**Finding the pressure that gives Mg2Ge (antifluorite) a chosen Debye temperature**

The aim here is to find the pressure at which Mg2Ge (antifluorite) has a Debye temperature of 450.1 K, within 1.0 K. The Debye temperature was calculated with PBEsol in VASP. The setting can take only the values 0, 1.5, 3 and 4.5 GPa, and no other values were available for the calculations.

Starting at 0 GPa, we obtain 438.4 K. Because the first run was made at an extreme setting and its value came out too low, the search can move in one direction only. With 3 GPa, the result is 459.8 K.

Fitting a straight line to the last two points gives an estimate of about 1.6 GPa. The next run is at the nearest available setting, 1.5 GPa, and gives 449.6 K. This is within the tolerance of the target, and the search ends here.